Calculations with PBEsol in VASP 6.6.1 were used to find the pressure at which the minimum direct gap of ZrHf2O6 (I4/mmm) came to 3.737 eV, to within 0.006 eV. Runs were available for 0, 4, 8 and 12 GPa, and only for these.

The first run, at 8 GPa, gave 3.698 eV. Too low so far. The direction could not be told from one run, so a run at 0 GPa was added, which gave 3.613 eV. A straight line through the last two runs reached the target at about 11.7 GPa. The nearest available setting was 12 GPa, which gave 3.736 eV. The result lay within the tolerance of the target, so no further runs were made.